Which thickness of a film with (001) faces gives AgCl (rock salt) a band gap of 3.611 eV, to within 0.020 eV? Calculations with PBE0@PBE in GPAW 26.7.0 are used to find out. Structural relaxation was carried out separately, with r2SCAN, prior to these calculations. Consider only 5.4, 10.9, 16.3 and 21.8 Å, since runs at any other setting are not possible here.

At 21.8 Å, the calculation yields 3.192 eV. At the outermost setting the value is too low. The remaining candidates all lie on one side, and the next is 16.3 Å. This run gives 3.237 eV. We proceed further, to 10.9 Å, because the previous step fell short. It gives 3.357 eV. The last step went the right way but not far enough. The next run is at 5.4 Å, further on, and gives 3.619 eV. Result: 5.4 Å, with 3.619 eV, which is within tolerance of the target 3.611 eV.